For RuPbO3 (cubic perovskite), the pressure yielding a maximum atomic spin moment of 1.16 μB to within 0.02 μB is sought. PBE calculations with GPAW are used for this purpose. No settings other than 0, 2.5, 5, 7.5 and 10 GPa were available for the calculations.

At 0 GPa, a value of 1.25 μB is obtained. The value from the first run at an extreme setting was found to be too high, which left settings on one side only. 5 GPa was taken next and gave 1.11 μB. From a straight line through the two most recent results, the target is expected at about 3.2 GPa. At 2.5 GPa, the nearest available setting, 1.17 μB is obtained. This result is within the tolerance, so the search was concluded.